I was looking for one among 16 crystals that contain magnesium with a formation energy of −0.644 eV/atom, to within 0.100 eV/atom. Each candidate was calculated in turn in SIESTA using PBEsol+D3(BJ). Earlier calculations had given the volume per atom for every candidate, listed below.

| candidate | structure | volume per atom (Å³) |
|---|---|---|
| Mg2ZnCdSe4 | P3m1 | 25.4 |
| Mg5CdTe6 | Pm | 33.0 |
| Na4Mg2SeS3 | Fmm2 | 24.4 |
| MgHgS2 | I-42d | 23.5 |
| MgSiP2 | I-42d | 20.4 |
| MgPbP2 | I-42d | 25.9 |
| MgSiO3 | R-3c | 10.2 |
| MgZnGe2As4 | I-4 | 23.2 |
| Ba2MgO3 | P-3m1 | 16.4 |
| Mg4CdSe3S2 | I-4m2 | 24.9 |
| MgCdS2O8 | Amm2 | 11.4 |
| MgCO3 | R-3c | 9.2 |
| MgZnSe2 | P3m1 | 24.2 |
| MgCd4Se5 | I-4m2 | 27.5 |
| MgSnO2 | P2_1/m | 15.3 |
| NaMgHBr2 | Pmmm | 20.2 |

Earlier results for crystals that contain magnesium showed that those with a larger volume per atom mostly had a higher formation energy, so I used that to guide the choice.

The search began with Na4Mg2SeS3, for which I got −1.214 eV/atom. Too low, so I moved to a larger volume per atom and tried MgCd4Se5, whose volume per atom is 27.5 Å³. The result was −0.629 eV/atom. That matched the target of −0.644 eV/atom within the tolerance, which made this crystal the answer.